The question is which of 11 crystals that contain silicon has a longitudinal speed of sound of 10.336 km/s, within 0.090 km/s. The longitudinal speed of sound is calculated with r2SCAN+rVV10 in the unnamed plane-wave code, one candidate at a time.

For each candidate, the volume per atom is known from earlier calculations and appears in the following table.

| candidate | structure | volume per atom (Å³) |
|---|---|---|
| ZrSi3O8 | Cmmm | 8.963 |
| SiGe | wurtzite | 21.145 |
| Y2Si2O7 | C2/m | 12.936 |
| MgSiP2 | I-42d | 20.726 |
| SiGe3 | P-4m2 | 21.853 |
| BaMg4Si3 | P4/mmm | 22.653 |
| Y2Si2O7 | P2_1/c | 12.798 |
| Y2Si2O7 | P2_1/m | 12.718 |
| SiPbO3 | Cmcm | 11.024 |
| MgSiAs2 | I-42d | 23.195 |
| Sr2SiN2Cl2 | C2/m | 22.376 |

The choice is guided by earlier results for crystals that contain silicon: in these, a larger volume per atom mostly comes with a lower longitudinal speed of sound.

The search opens with SiGe, at 6.580 km/s. The value is too low, which points to a smaller volume per atom. The next candidate, ZrSi3O8 at 8.963 Å³, gives 10.300 km/s. This crystal meets the target of 10.336 km/s, so the search ends after two runs.